## Locating the pressure that yields a desired elastic constant C11 for CdTe (zinc blende)

At which pressure does the elastic constant C11 of CdTe (zinc blende) reach 68.4 GPa, within 0.8 GPa? We answer this with PBEsol calculations in Quantum ESPRESSO. Only the settings 0, 1, 2 and 4 GPa are admissible for the calculations.

We start at 1 GPa and obtain 56.9 GPa. This is too low, and one run does not show which direction raises it. A second run at 2 GPa gives 61.0 GPa. From a straight line through the last two runs, the target lies near 3.8 GPa. Running at the nearest setting, 4 GPa, yields 68.7 GPa. After three runs, 4 GPa satisfies the target with a value of 68.7 GPa.